Target: a mean nearest-neighbour distance of 2.156 Å for SiS2 (Ibam), within 0.020 Å. The share of S replaced by Te is varied in rVV10 runs with the unnamed code. Calculations can be done at 0, 25, 50, 75 and 100 % and at no other settings.

First run at 100 %: 2.567 Å. Because the first run already sits at the end of the available range and its result is too high, the search continues on the one remaining side with 75 %, which yields 2.371 Å. Drawing a straight line through the last two results puts the target near 48 %. The closest available setting is 50 %, which gives 2.298 Å. The linear estimate from the last two runs is about 1 %, so the next run is at 0 %, the nearest setting: 2.156 Å. That is close enough to the target of 2.156 Å, and the search stops after four runs.